At what pressure does the change in volume per atom of ScGaGe2S5 (P3m1) reach -3.86 %, within 0.40 %? Calculations with rev-vdW-DF2 in VASP 6.6.1 are used to answer this. The available runs are limited to the settings 2, 4, 6 and 8 GPa.

The search begins at 4 GPa, which gives -6.40 %. Since the result is too low and its trend with the setting is not yet known, a further run follows at 6 GPa, with -8.70 %. The straight line through the two most recent results meets the target at about 1.8 GPa. The nearest possible setting is 2 GPa, and it gives -3.62 %. This falls within the tolerance of the target, so the search ends.